# Finding the biaxial strain in the (0001) plane that gives WMoC2 (P6_3/mmc) a set strain normal to the plane

Search over biaxial strain in the (0001) plane for WMoC2 (P6_3/mmc): the strain normal to the plane should come to -0.29 % within 0.07 %. Calculations: PBEsol, VASP 6.6.1. Calculations can be done at -1.5, -0.75, +0.75 and +1.5 % only.

Initial setting +1.5 % gives -0.66 %. So far the result is too low. Because a crystal that is stretched in a plane usually gets thinner across it, the search moves to +0.75 %. The result there is -0.33 %. That is near enough to -0.29 %, so the search ends after two runs.